Target for this search: a transverse strain of 0.646 % for ZrMoCN (P3m1), within 0.100 %, set by choosing the strain along [0001] under uniaxial stress. The runs are done with PBEsol in VASP 6.6.1. We can run the calculations at -3, -1.5, +1.5 and +3 %, and at no other settings.

At +1.5 %, the first result is -0.607 %. The value so far is too low. Because a crystal that is stretched in one direction usually shrinks across it, the next run uses -3 %, which gives 1.430 %. Following a linear estimate from the last two results, the target lies near -1.3 %, so the next run is at -1.5 %. It gives 0.697 %. That is close enough to 0.646 %, and the search stops after three runs.